The aim was to find the pressure at which AlGaIn2P4 (R3m) has a lattice parameter c of 39.4142 Å, to within 0.0200 Å, using GFN1-xTB calculations in tblite 0.8.0. The available runs are restricted to 0, 1, 2 and 3 GPa, and intermediate settings were not computed.

The first run, at 2 GPa, gives 39.5557 Å. The value so far is too high, and since pressure usually shortens the lattice parameters, the next run moved to 3 GPa, which gave 39.4098 Å.

The target, 39.4142 Å, is thus reached within the tolerance after two runs, and the search ends. An interpolation between the runs puts the point of exactly 39.4142 Å near 2.97 GPa.